**Dependence of the density of Si7GeC6 (Cm) on pressure**

Target: density of Si7GeC6 (Cm) equal to 3.34 g/cm³ ± 0.01 g/cm³, varying the pressure. Method: r2SCAN, run in GPAW. Only the settings 0, 2, 4 and 8 GPa can be computed.

At 4 GPa the calculation yields 3.46 g/cm³. It is known that pressure raises the density. With the present value too high, the next run uses 0 GPa and gives 3.33 g/cm³. The deviation from 3.34 g/cm³ is within the tolerance. The search is complete after two runs.